### Finding the pressure at which V4GaS8 (F-43m) reaches a target density

For V4GaS8 (F-43m), which pressure brings the density to 4.00 g/cm³? We accept a result within 0.02 g/cm³. Calculations are done with PBEsol, using the unnamed code. Runs are possible only at -2, -1, 0, 0.3, 0.7, 1.5, 3, 5, 7.5 and 10 GPa.

At 0 GPa, the first run gives 4.09 g/cm³. The current result is too high. We know that pressure raises the density. So we move to -2 GPa. The result there is 4.00 g/cm³. This is within the tolerance. The search ends after two runs.